Task: find which of 12 crystals that contain sodium has a band gap of 1.8 eV, within 0.2 eV. The band gap is calculated for one candidate at a time with PBEsol in Quantum ESPRESSO 7.5. Structure relaxation was done separately, with PBE.

Candidates and their known mean atomic mass:

<table>
<tr><th>candidate</th><th>mean atomic mass (u)</th></tr>
<tr><td>NaCl (rock salt)</td><td>29.2</td></tr>
<tr><td>Na2WSe4 (spinel)</td><td>78.0</td></tr>
<tr><td>Na2PtC2 (P-3m1)</td><td>53.0</td></tr>
<tr><td>KNaTaNbO6 (F-43m)</td><td>43.2</td></tr>
<tr><td>NaLiCO3 (C2/m)</td><td>15.0</td></tr>
<tr><td>Na6GeO (P-6m2)</td><td>28.3</td></tr>
<tr><td>NaO (Immm)</td><td>19.5</td></tr>
<tr><td>NaLiPtH4 (I-4m2)</td><td>32.7</td></tr>
<tr><td>Na2CO3 (C2/m)</td><td>17.7</td></tr>
<tr><td>NaGe (I4_1/acd)</td><td>47.8</td></tr>
<tr><td>K2NaNb3O9 (P3m1)</td><td>34.9</td></tr>
<tr><td>Na4LiF5 (I4/mmm)</td><td>19.4</td></tr>
</table>

Within crystals that contain sodium, candidates with a higher mean atomic mass have mostly shown a smaller band gap in earlier results, which directs the selection.

Na4LiF5 comes first and gives 6.0 eV. Too high. A candidate with a higher mean atomic mass is next, Na2PtC2 (53.0 u), which gives 0.3 eV. A straight line through the last two results puts the target at a mean atomic mass of about 44.2 u. Of the remaining candidates, KNaTaNbO6 comes nearest (43.2 u) and gives 1.8 eV. The crystal therefore meets the target 1.8 eV, which completes the search.